At which biaxial strain in the (100) plane does the mean nearest-neighbour distance of La2HSe2I (Pmm2) come to 2.692 Å, within 0.001 Å? This was determined from PBEsol calculations in VASP. Only the settings -1, 0, +1 and +2 % are accessible in the present set of runs.

Starting from 0 %, we obtain 2.683 Å. At this stage the result was too low. It is known that stretching a crystal usually moves its atoms apart, so +1 % was chosen next, giving 2.688 Å.

A straight line through the last two runs reaches the target at about +1.8 %. The nearest available setting, +2 %, gives 2.691 Å. No further settings were tried, as this value falls within the tolerance. The search thus required three runs.